Searching among films with (010) faces that contain platinum for a given density of states near the Fermi level

I wanted to find out which of 15 films with (010) faces that contain platinum had a density of states near the Fermi level of 1.31 states/eV per atom, within 0.03 states/eV per atom. The candidates were calculated one at a time with PBEsol in VASP 6.6.1. The following table gives the mean nearest-neighbour distance of the candidates, which had been calculated earlier.

```
candidate        crystal structure    film  mean nearest-neighbour distance (Å)
NiPtSi2(010)                Pmc2_1  17.3 Å                                2.316
Pt2SiGe(010)                P2_1/m   7.3 Å                                2.397
Zr2NiPt(010)                  Amm2   8.4 Å                                2.638
PdPtTe2(010)                P2_1/m   4.0 Å                                2.502
AgAuPt2(010)                  C2/m   4.2 Å                                2.692
NiPt5Si3(010)                 Amm2  22.5 Å                                2.384
Pt6Te5S(010)                    Cm   5.8 Å                                2.512
PtSi(010)                     Pnma   7.2 Å                                2.372
Pt3Se4S2(010)                 C2/m   3.7 Å                                2.336
NiPtSiGe(010)               Pmc2_1  11.8 Å                                2.338
HfPtSi2(010)                Pmc2_1  20.4 Å                                2.533
PtIrSi2(010)                P2_1/m   5.3 Å                                2.352
Ti2CoPtSi2(010)             P2_1/m   3.7 Å                                2.333
NiPtW(010)                    Imm2   7.5 Å                                2.569
ZrPtSi2(010)                Pmc2_1   6.9 Å                                2.506
```

Earlier results showed a trend for films with (010) faces that contain platinum: those with a larger mean nearest-neighbour distance mostly had a higher density of states near the Fermi level. This guided which candidate was tried.

For the first candidate, HfPtSi2(010), the density of states near the Fermi level was 0.54 states/eV per atom.

Since the result was below the target, I moved to a larger mean nearest-neighbour distance and took AgAuPt2(010) (2.692 Å). This gave 1.32 states/eV per atom.

This identified the crystal that had been sought, so no more candidates were checked.